Using MACE with MACE-MPA-0, the search determines the pressure at which the volume per atom of CrFe4SiB2 (I4/mcm) equals 9.39 Å³, within a tolerance of 0.02 Å³. The available settings are 0, 2.5, 5 and 10 GPa, and runs at any other setting are not possible.

The search begins at 2.5 GPa, where the calculation gives 9.51 Å³. The value obtained so far is too high. Because pressure lowers the volume per atom, the search moves to 10 GPa, which gives 9.20 Å³. The linear estimate from the last two runs is about 5.4 GPa. Taking the nearest available setting, 5 GPa, the calculation gives 9.40 Å³. This meets the target within the allowed tolerance, and the search ends with three runs in total.